TaNbO4 (Cmmm): finding the pressure that gives the wanted density

The question here is which pressure gives TaNbO4 (Cmmm) a density of 7.747 g/cm³, within 0.020 g/cm³. I calculated it with MACE-MPA-0 in MACE. The only settings available for runs are 0, 2.5, 5 and 10 GPa.

First run: 10 GPa, result 8.015 g/cm³.

The result so far is too high. Since pressure raises the density, I moved to 5 GPa, which gives 7.869 g/cm³.

By a straight line through the two latest results the target lies at about 0.8 GPa. At 0 GPa, the closest available, I get 7.705 g/cm³.

The results at 0 GPa and 5 GPa fall on either side of the target. A run at 2.5 GPa gives 7.790 g/cm³.

Result of the search: no setting fits. 7.747 g/cm³ falls between the results for the neighbouring settings 0 GPa and 2.5 GPa, outside the tolerance of both. Closest is 0 GPa (7.705 g/cm³). A straight line through the two results crosses the target at about 1.2 GPa.